Calculations with LDA in VASP 6.6.1 are used to locate the pressure at which the mean nearest-neighbour distance of TiNiGe (Pnma) equals 2.3949 Å to within 0.0020 Å. Runs are available only at 0, 3, 6 and 9 GPa.

We begin at 0 GPa and obtain 2.4074 Å.

The result so far is too high. Since pressure usually brings the atoms closer together, the next run uses 3 GPa, which gives 2.3952 Å.

The value falls inside the tolerance, and the search ends here.